For Zn2SeS (P-4m2), the biaxial strain in the (001) plane is sought at which the maximum zone-centre phonon frequency without LO shift comes to 434.3 cm⁻¹, within 0.9 cm⁻¹. Each run is a calculation with Stillinger-Weber in LAMMPS 22 Jul 2025. The set of settings at which calculations were possible is limited to -1, 0, +1 and +2 %.

A first run is made at 0 %, giving 440.7 cm⁻¹. The result exceeds the target, but one run alone does not show which way to move. A second run at −1 % gives 444.9 cm⁻¹. Since the value moved away from the target, the search turns to the other side, where a calculation at +2 % gives 431.6 cm⁻¹. The last two results, joined by a straight line, indicate a setting of about +1.4 %. The next run uses the closest available value, +1 %, and gives 436.3 cm⁻¹. The search ends without a suitable setting. Although 434.3 cm⁻¹ lies between the results for +1 % and +2 %, which are adjacent among the available settings, both fall outside the tolerance. Of these, +1 % comes closest, giving 436.3 cm⁻¹, and a straight line between the two results would reach the target near +1.4 %.